# Crystals that contain cobalt screened by density of states near the Fermi level

This search looked among 9 crystals that contain cobalt for one with a density of states near the Fermi level of 0.49 states/eV per atom, within 0.02 states/eV per atom. Candidates were calculated one after another using PW91 in SIESTA. Before these calculations, all structures were relaxed with PBEsol. Known values of mean atomic mass for the candidates are listed below.

```
candidate,mean atomic mass (u)
Sc3CoC4 (Immm),30.23
LaCoO3 (cubic perovskite),49.17
BaCoPtAs2 (I-4m2),108.24
CoNiB2 (C2/m),34.81
CoNiMo2 (Pmmm),77.38
CoNiSi2 (P2_1),43.45
TaCo2Cu (P3m1),90.59
ScCoBC (P4mm),31.68
Co6Pd (C2/m),65.72
```

The choice of the next candidate was guided by earlier results for crystals that contain cobalt: in these, a higher mean atomic mass was mostly found together with a higher density of states near the Fermi level.

The first calculation, for BaCoPtAs2, gave a density of states near the Fermi level of 0.68 states/eV per atom.

Since the value was too high, TaCo2Cu was calculated next, as its mean atomic mass of 90.59 u was lower. The result was 0.95 states/eV per atom.

For TaCo2Cu, the value moved the wrong way despite the rule of thumb, which showed that the mean atomic mass was not the only factor. The search was continued. Being too high, this pointed to a crystal with a lower mean atomic mass. The choice was CoNiB2, with 34.81 u, and it gave 0.48 states/eV per atom.

This was the crystal that had been looked for, and the search ended after three runs.